We look for the share of Mg replaced by Cd at which MgZnO2 (Pmmm) has a mean nearest-neighbour distance of 2.213 Å, within 0.004 Å. All runs use MACE-MPA-0 in MACE 0.3.16. Only the settings 0, 33.3, 66.7 and 100 % are available for runs.

The first run, at 0 %, gives 2.132 Å.

Result of the first run: too low, at the end of the range of settings. The search therefore continues on the one remaining side, with 66.7 %, which gives 2.199 Å.

Right direction, too short a step. We continue to 100 % and get 2.212 Å.

This is close enough to the target, and the search ends after three runs.